We want the pressure at which Zn3AlPt3Sn (Amm2) has a density of 13.0 g/cm³, within 0.1 g/cm³. To find it, runs are made with MACE-MPA-0 in MACE. Calculations can be run only at the following settings: 0, 3, 6 and 12 GPa.

We begin at 0 GPa, which gives 12.2 g/cm³. So far the result is too low. Given that pressure raises the density, the setting on the side indicated is 6 GPa, and it yields 12.7 g/cm³.

From the last two runs, a linear estimate places the target near 9.6 GPa. The run at 12 GPa, the nearest available, yields 13.2 g/cm³. The search ends without a setting that fits. Between 6 GPa and 12 GPa, which sit next to each other among the available settings, the results bracket 13.0 g/cm³ but both miss the tolerance. The nearer one is 12 GPa, giving 13.2 g/cm³, and a straight-line estimate places the target at about 9.6 GPa.